We look for a crystal with an effective electron mass of 2.51 mₑ, give or take 0.03 mₑ, among 11 crystals of four elements. The effective electron mass is computed for one candidate after another, with MS2 in VASP 6.6.1. The crystal structures used here had been relaxed beforehand with PBEsol. From earlier calculations, the minimum direct gap is already known for every candidate:

| candidate | minimum direct gap (eV) |
|---|---|
| BaSn2PbO6 (Pmm2) | 2.19 |
| MgAg2SiO4 (I-4) | 1.05 |
| AlGaIn2N4 (P3m1) | 0.50 |
| ScAlGa2O6 (R3) | 4.39 |
| MgAg2SiSe4 (I-4) | 1.56 |
| Sc2GaIn2N5 (Cm) | 2.13 |
| HfZn2SiO6 (R3) | 3.87 |
| BaHf2PbO6 (P4/mmm) | 3.75 |
| Sc2AlGaO6 (R3) | 5.02 |
| HfTiPb2O6 (P4/mmm) | 2.34 |
| ScInCu2O4 (C2/m) | 1.31 |

Earlier results for crystals of four elements show that those with a larger minimum direct gap mostly have a larger effective electron mass, which helps choose where to look next.

First up is HfZn2SiO6, with an effective electron mass of 0.35 mₑ. That is too low, so a crystal with a larger minimum direct gap is next: Sc2AlGaO6, whose minimum direct gap is 5.02 eV. It gives 2.50 mₑ. That fits the target of 2.51 mₑ, so this crystal is the answer.